Target for TlGeN2 (P6_3/mmc): a lattice parameter a of 3.529 Å, within 0.008 Å. I change the pressure and calculate each setting with PBEsol in SIESTA 5.4.2. For this, I am restricted to runs at 0, 1.5, 3 and 6 GPa.

The first run, at 6 GPa, gives 3.467 Å.

So far the result is too low. I know that pressure usually shortens the lattice parameters, so the next setting to try was 3 GPa. It gave 3.525 Å.

That matches 3.529 Å within tolerance. Done.